### Finding a target minimum direct gap among crystals that contain aluminium

My aim was to find a crystal among 11 crystals that contain aluminium with a minimum direct gap of 3.11 eV, allowing a deviation of 0.10 eV. Each candidate was calculated separately with r2SCAN in VASP. All structures were taken from an earlier relaxation with PBEsol.

The candidates and their known mean atomic mass are given in the following table.

| candidate | structure | mean atomic mass (u) |
|---|---|---|
| AlGaIn2P4 | R3m | 56.3 |
| LuAlGa2S6 | R3 | 53.4 |
| ScAl2InO6 | P2_1/c | 31.0 |
| Al2TeC | R3m | 48.4 |
| AlB4N5 | R3m | 14.0 |
| Al2O3 | Pnma | 20.4 |
| ScAlBi2O6 | R3 | 58.6 |
| SrHfAl2O6 | I-42m | 41.6 |
| Y3AlO6 | Cm | 39.0 |
| Ba2TaAlO6 | P4/mmm | 57.9 |
| Sc3AlInN5 | Cm | 34.7 |

For crystals that contain aluminium, earlier results suggest that the minimum direct gap is mostly smaller when the mean atomic mass is higher. I used this rule to pick candidates.

The first candidate I calculated was AlGaIn2P4, and its minimum direct gap came out as 1.28 eV.

Because the result was too low, I looked for a lower mean atomic mass and chose Sc3AlInN5 at 34.7 u. I got 2.14 eV.

To bring the result up, I went to Al2O3, which has a lower mean atomic mass (20.4 u). Its result was 4.42 eV.

From a linear estimate based on the last two results, the target should lie near a mean atomic mass of 28.6 u. The closest remaining candidate was ScAl2InO6, at 31.0 u, which gave 3.28 eV.

In the end, the search gave no crystal in the range I needed. My results and the search rule placed the wanted mean atomic mass between 31.0 u and 34.7 u, and none of the candidates still open to me has a value there. The nearest result I obtained belongs to ScAl2InO6, with 3.28 eV.